Strain along [010] under uniaxial stress as a control on the mean nearest-neighbour distance of FeTeS (P2_1/c)

Using PBE in VASP, the strain along [010] under uniaxial stress is varied until the mean nearest-neighbour distance of FeTeS (P2_1/c) lies within 0.0004 Å of 2.3960 Å. Only the settings -1, 0, +1 and +2 % were available for the runs.

A first run is made at +2 % and gives 2.3871 Å. A value below the target came from the very first run, which used an extreme setting. Only the settings on the opposite side are left, and +1 % is tried next, giving 2.3909 Å. A straight line through the last two runs reaches the target at about -0.3 %. The nearest available setting is 0 %, which gives 2.3947 Å. The direction was right, the distance not. At -1 %, further on, the result is 2.3960 Å. With this value inside the tolerance, the search stops after four runs.